This search asks which pressure gives FeS2 (Pnnm) a density of 5.22 g/cm³, with a tolerance of 0.02 g/cm³. The answer comes from a series of calculations with r2SCAN in the unnamed plane-wave code. Only -2, -1, 0, 0.3, 0.7, 1.5, 3, 5, 7.5 and 10 GPa are available as settings for the runs, and any answer must be chosen from among them.

The first run is made at 0 GPa and gives a value of 4.93 g/cm³. With a value that is too low, we can use what physics tells us to pick the next setting. In this case pressure raises the density, which points toward 0.3 GPa, and that setting gives 4.94 g/cm³.

Using a straight line through the last two points, we estimate that the target lies at about 8.70 GPa. The run at 7.5 GPa, the nearest available setting, yields 5.15 g/cm³. The last two runs define a straight line that crosses the target at around 9.90 GPa. At 10 GPa, the closest setting to that, the result is 5.21 g/cm³. The result lies within the tolerance, which means the search is finished. Reaching 5.22 g/cm³ took four runs.